The lattice parameter a of Ba2ScCu3O7 (Pmmm) as a function of pressure

Using PBEsol in the unnamed plane-wave code, I searched for the pressure that brings the lattice parameter a of Ba2ScCu3O7 (Pmmm) to 3.67 Å, within 0.01 Å. The settings are limited to 0, 2, 4 and 8 GPa, so any run has to use one of them.

I started at 0 GPa, which gave 3.72 Å. At this point the result was too high. It is known that pressure usually shortens the lattice parameters, and that told me which side to search on. The next setting was 2 GPa, with a result of 3.71 Å. A straight line through the last two runs reaches the target at about 10.0 GPa. The nearest setting available is 8 GPa, and it gave 3.67 Å. Since this lies within the tolerance, no further runs were needed. The search took three runs in total.

The runs described above appear in the table below, earliest first.

| pressure (GPa) | a (Å) |
|---|---|
| 0 | 3.72 |
| 2 | 3.71 |
| 8 | 3.67 |